## Finding the strain along [0001] under uniaxial stress that gives AlN (wurtzite) the wanted volume per atom

We want to find the strain along [0001] under uniaxial stress at which AlN (wurtzite) has a volume per atom of 10.395 Å³, give or take 0.010 Å³. To find it, we run PBE+D3(BJ) in SIESTA. Runs exist for -1.2, 0, +1.2 and +2.4 %. Those are the only settings we can pick from.

Our first setting is 0 %, and it gives 10.467 Å³. The value so far is too high. We know that stretching a crystal usually gives it more volume, so the next setting should lie on the side that corrects this. That points to -1.2 %, which gives 10.392 Å³. That meets the target of 10.395 Å³ within the tolerance. The search took two runs in total. An interpolation between the runs puts an exact 10.395 Å³ at roughly -1.15 %.